Which of 10 crystals of space group Pm has a transverse speed of sound of 2.257 km/s, within 0.080 km/s? The transverse speed of sound is calculated with PET-OMAD-S in UPET, one candidate at a time. For each candidate, the mean atomic mass is known in advance:

```
candidate,mean atomic mass (u)
Ga5InAs4P2,69
HfTi2NbSi8,49
MgZn8CdSe10,72
HfTi2TaSi8,57
Si7C,26
AlGa4In3Sb8,102
GaIn3SbAs2P,90
HfTi2VSi8,46
Li6CrSiO8,16
BaSr3Br2N2,74
```

Earlier data on crystals of space group Pm show that the transverse speed of sound is mostly lower where the mean atomic mass is higher. This holds for crystals of space group Pm and directs the search.

The first candidate is HfTi2VSi8, with a transverse speed of sound of 4.153 km/s. Since the value is above the target, GaIn3SbAs2P is chosen for its higher mean atomic mass of 90 u. Its result is 2.158 km/s. Too low, so the search moves to a lower mean atomic mass. BaSr3Br2N2, with 74 u, gives 2.290 km/s. This crystal meets the target of 2.257 km/s, so the search stops here.